Aim of this series: the biaxial strain in the (001) plane giving Mo5Ge3 (I4/mcm) a strain normal to the plane of 1.333 % within 0.100 %, found from runs with r2SCAN in the unnamed plane-wave code. Settings available for the runs: -1.6, -0.8, +0.8 and +1.6 %. Nothing in between could be run.

The series began at +1.6 %, with a result of −1.144 %. Result too low. Because a crystal that is stretched in a plane usually gets thinner across it, the search moved to +0.8 %, which returned −0.598 %. A straight line through the last two runs reached the target at about −2.03 %. The nearest available setting was −1.6 %, which gave 1.302 %. This result was close enough to the target of 1.333 %, within the tolerance, and the search was finished.